# Matching a wanted formation energy within a set of crystals that contain titanium

Which of these 11 crystals that contain titanium has a formation energy of -3.1913 eV/atom, within 0.0400 eV/atom? To find out, we calculate the formation energy candidate by candidate, with AM05 in VASP 6.6.1.

Earlier calculations provide the mean nearest-neighbour distance of every candidate, which we collect here.

| candidate | structure | mean nearest-neighbour distance (Å) |
|---|---|---|
| TiSi2 | Fddd | 2.519 |
| Ti3VWC5 | R3m | 2.123 |
| TiC | rock salt | 2.146 |
| Ti5Ru3 | P4/mmm | 2.621 |
| TiTaRu2 | P4/mmm | 2.655 |
| TiAlCuRh | F-43m | 2.607 |
| TiNbCN | P4/mmm | 2.150 |
| K2TiF6 | P-3m1 | 2.099 |
| Ti2GeC | P6_3/mmc | 2.258 |
| TiZn | CsCl type | 2.686 |
| TiTaMo | P3m1 | 2.710 |

Among crystals that contain titanium, a larger mean nearest-neighbour distance has mostly gone together with a higher formation energy in earlier results. This helps us decide which candidate to try next. We begin with TiZn, which gives -0.2108 eV/atom. We are above the target, and a crystal with a smaller mean nearest-neighbour distance comes next: K2TiF6, at 2.099 Å. Its result is -3.1960 eV/atom. With this, the target of -3.1913 eV/atom is met, and the search among the crystals ends.